At which pressure does the density of HgO2 (Pa-3) reach 10.180 g/cm³, within 0.050 g/cm³? Calculations with HSE06 in the unnamed plane-wave code are used to find out. Runs can be done only at 0, 5, 10 and 15 GPa, and at no other settings.

Run one is at 0 GPa and comes out at 9.440 g/cm³. The value so far is too low. Since pressure raises the density, the next run uses 5 GPa, which gives 9.839 g/cm³. Drawing a straight line through the last two results puts the target near 9.3 GPa. We run the nearest available setting, 10 GPa, and get 10.179 g/cm³. That falls within tolerance, which finishes the search in three runs.

The table that follows gathers the runs described above, listed in the order they were made.

| pressure (GPa) | density (g/cm³) |
|---|---|
| 0 | 9.440 |
| 5 | 9.839 |
| 10 | 10.179 |